The aim is to find which of 14 crystals that contain gallium has a minimum direct gap of 0.733 eV, within 0.100 eV. The minimum direct gap is calculated with WC in GPAW, one candidate at a time. Before the calculations, each structure was relaxed with PBEsol. Each candidate's mean atomic mass is already available, as listed below.

```
candidate   structure  mean atomic mass (u)
Al2GaN3        Cmc2_1                    28
Al2GaIn2P5       Imm2                    51
AlGaInSb3        Imm2                    96
AlGa4Sb5          I-4                    91
Sc2AlGaS6          R3                    38
GaAlN2           P3m1                    31
ScGa5N6            Cm                    40
GaCl2            Pnna                    47
Al2GaSb3         P3m1                    81
AlGa2InAs4      I-42m                    73
Ga2AsP          F-43m                    61
Al2GaSbP2        P3m1                    51
AlGa3P4          P3m1                    45
Al2GaSbP2       I-4m2                    51
```

Earlier results for crystals that contain gallium show that those with a higher mean atomic mass mostly have a smaller minimum direct gap, which guides the choice.

The minimum direct gap of Al2GaIn2P5, the first candidate, comes out as 1.419 eV. To lower the result, Ga2AsP is chosen for its higher mean atomic mass of 61 u. It gives 0.986 eV. Linear estimation from the last two results suggests a mean atomic mass near 67 u. Among the remaining crystals, AlGa2InAs4 with 73 u is closest and gives 0.463 eV. Of the values computed in three runs, the one for Ga2AsP (0.986 eV) came closest. By those results and the search rule, the wanted crystal should have a mean atomic mass between 61 u and 73 u. No untried candidate falls there, so the search ends without a result.